Locating a wanted density among crystals of space group P4/mmm that contain chlorine

Which of 9 crystals of space group P4/mmm that contain chlorine reaches a density of 3.87 g/cm³, within 0.10 g/cm³? To answer this, the density is calculated with r2SCAN+D3(BJ) in GPAW, one candidate after another.

The mean atomic mass of each candidate is already known and is listed in the table below.

| candidate | mean atomic mass (u) |
|---|---|
| Cs2CdCl2F2 | 69.6 |
| CuAgCl2 | 60.6 |
| Au2BrCl | 127.3 |
| NaAgCl2 | 50.4 |
| CaAg2H2Cl2 | 47.0 |
| K2CdCl2F2 | 42.8 |
| Rb2CaH2Cl2 | 40.6 |
| CuCl2 | 44.8 |
| CsPbICl2 | 107.6 |

Previous results for crystals of space group P4/mmm that contain chlorine suggest a common trend: where the mean atomic mass is higher, the density is mostly higher as well, and the search draws on this.

1. The search begins with NaAgCl2, whose density comes out as 3.98 g/cm³.
2. The result is too high, so a candidate with a lower mean atomic mass is needed, and CaAg2H2Cl2, at 47.0 u, gives 3.82 g/cm³.

It follows that this is the crystal being looked for, found after two runs.